For AlCu7 (R-3m), the question is which biaxial strain in the (11-20) plane gives a density of 8.35 g/cm³ within 0.01 g/cm³. It is answered with PBEsol calculations, run in VASP. Calculations can be run only at the settings -2.4, -1.6, -0.8 and 0 %, so the answer has to be taken from among these values.

The first run, at 0 %, gives 8.29 g/cm³.

Here the value is too low, and stretching a crystal usually lowers its density. This points to -1.6 % as the next setting, which yields 8.41 g/cm³.

A linear estimate from the last two results places the target near -0.80 %, so the next run is at -0.8 %, the closest setting. It gives 8.35 g/cm³.

This is close enough to the target to fall within the tolerance, and the search finishes with three runs.